Calculations with PBE in VASP 6.6.1 are used to search 10 crystals that contain silicon for one whose electronic permittivity comes to 5.316, allowing a deviation of 0.100, with one candidate calculated at a time.

Earlier calculations have already provided the minimum direct gap for every candidate, and these values are collected below.

\begin{tabular}{lrr}
\hline
candidate & structure & minimum direct gap (eV) \\
\hline
Mg2SiSnO6 & R3 & 3.5 \\
Si2SnO6 & C2 & 3.4 \\
Si3Ge3N8 & R3 & 2.9 \\
TiSi2GeN4O2 & P1 & 2.7 \\
HfSiN2O & P2\_1 & 3.7 \\
LuNbSiGeO8 & I-4m2 & 3.0 \\
Zr2HfSiO8 & P-4m2 & 1.6 \\
TiSiO4 & Pmma & 3.3 \\
HfSi2GeO8 & Pmmm & 1.6 \\
TiSiO4 & I4\_1md & 1.6 \\
\hline
\end{tabular}

Earlier results for crystals that contain silicon show that those with a larger minimum direct gap mostly have a lower electronic permittivity, and this trend guides the choice of candidates.

The search begins with TiSiO4 (Pmma), whose electronic permittivity comes out as 2.653.

The result lies below the target, so the next candidate should have a smaller minimum direct gap. This is Zr2HfSiO8, whose minimum direct gap is 1.6 eV, and it yields 5.375.

This is accordingly the crystal that the search set out to find.